Search across crystals that contain sodium for a given band gap

Target: a band gap of 2.7 eV, within 0.2 eV, among 14 crystals that contain sodium. Candidates are calculated sequentially with HSEsol in VASP. The crystal structures were relaxed beforehand with PBEsol. For all candidates, the mean atomic mass is available in advance:

```json
[
  {"candidate": "CsNa2CuSe2", "structure": "P4mm", "mean atomic mass (u)": 66.7},
  {"candidate": "Na2ScAuF6", "structure": "Fm-3m", "mean atomic mass (u)": 40.2},
  {"candidate": "NaLi2Sb", "structure": "Heusler", "mean atomic mass (u)": 39.7},
  {"candidate": "Na4CrSO8", "structure": "Amm2", "mean atomic mass (u)": 21.7},
  {"candidate": "NaAuSe", "structure": "P6_3/mmc", "mean atomic mass (u)": 99.6},
  {"candidate": "NaScSi2O6", "structure": "C2/c", "mean atomic mass (u)": 22.0},
  {"candidate": "RbNaLi2O2", "structure": "Pmn2_1", "mean atomic mass (u)": 25.7},
  {"candidate": "NaYbTe2", "structure": "R-3m", "mean atomic mass (u)": 112.8},
  {"candidate": "Na2TiMoO6", "structure": "R3", "mean atomic mass (u)": 28.6},
  {"candidate": "NaZnP", "structure": "P4/nmm", "mean atomic mass (u)": 39.8},
  {"candidate": "Na3LiAl4O8", "structure": "C2", "mean atomic mass (u)": 19.5},
  {"candidate": "NaGeNO", "structure": "Pca2_1", "mean atomic mass (u)": 31.4},
  {"candidate": "Na2Si2O5", "structure": "I4_1/a", "mean atomic mass (u)": 20.2},
  {"candidate": "Cs2NaSbCl6", "structure": "Fm-3m", "mean atomic mass (u)": 62.3}
]
```

The choice of candidate is guided by earlier results for crystals that contain sodium: in these, the mean atomic mass and band gap mostly move in opposite directions, so a higher mean atomic mass points to a smaller band gap.

The search starts with CsNa2CuSe2. Its band gap comes out at 1.3 eV. As the value falls short of the target, a crystal with a lower mean atomic mass is chosen next. This is Na2ScAuF6, at 40.2 u, and the result is 2.6 eV. The value is close enough to 2.7 eV, so this is the crystal required.